At which biaxial strain in the (0001) plane does the phonon-limited hole mobility at 300 K in the strained plane of ZnBeSe2 (R3m) reach 155.78 cm²/(V s), within 3.00 cm²/(V s)? Calculations with PBEsol in Quantum ESPRESSO 7.5 answer this. The mobility also draws on other calculations: HSE06 bands from VASP, and GGA electron–phonon couplings from Quantum ESPRESSO. The available settings are limited to 0, +0.5, +1 and +1.5 %.

The run at 0 % comes first and gives 186.54 cm²/(V s).

With the extreme setting, the first result was too high. The search therefore continued on the one remaining side with +1 %, which gave 156.63 cm²/(V s). This lies within the tolerance of the target, so the search ends.